Selecting from crystals that contain mercury by volume per atom

Among 14 crystals that contain mercury, we looked for a volume per atom of 26.32 Å³, within 0.50 Å³. The volume per atom was computed with PET-MAD-S 1.6 in UPET for one candidate at a time. The table lists the mean atomic mass of each candidate, which was already known.

```
candidate     structure  mean atomic mass (u)
Cu2HgSiTe4        I-42m                108.27
ZnCdHg2SeS3        Pmm2                 94.27
HgPb5Te3S3         P3m1                142.96
Hg2SeS             P3m1                128.05
Cu2HgSiSe2S2       Fmm2                 72.23
Hg2F          CdI2 type                140.06
La2CuHgSb4        P-4m2                128.62
ZnHgSe2          P6_3mc                105.98
Zn3HgTe4           Amm2                113.39
Zn3Hg5Se4S4          Cm                102.70
ZnHg4Te5            R3m                150.57
HgTe          rock salt                164.09
Hg2TeS             Pmmn                140.21
Hg3As2            Pn-3m                150.32
```

We guided the choice by a trend seen in earlier results for crystals that contain mercury. Those with a higher mean atomic mass mostly show a larger volume per atom. HgPb5Te3S3 was calculated first. It gives 38.67 Å³. To lower the result, we chose ZnCdHg2SeS3, whose mean atomic mass is lower (94.27 u). This gives 24.90 Å³. A straight line through the last two results puts the target at a mean atomic mass of about 99.29 u. Of the remaining candidates, Zn3Hg5Se4S4 comes nearest (102.70 u). It gives 25.20 Å³. A linear estimate places the target near a mean atomic mass of 134.17 u. The closest remaining candidate is La2CuHgSb4, with 128.62 u, which gives 26.51 Å³. The result is within the tolerance, so the search ends with this crystal after four runs.